Tuning the mean nearest-neighbour distance of Al (fcc) by pressure

Calculations with PBEsol in the unnamed code were used to determine at which pressure the mean nearest-neighbour distance of Al (fcc) came to 2.806 Å, within 0.005 Å. Runs could be performed only at 0, 3, 6, 9 and 12 GPa.

The first value obtained, at 0 GPa, was 2.839 Å.

The result up to this point had been too high. As pressure usually brings the atoms closer together, 3 GPa lay on the side that should correct this, and it gave 2.807 Å.

The search was therefore finished, having reached 2.806 Å within the tolerance.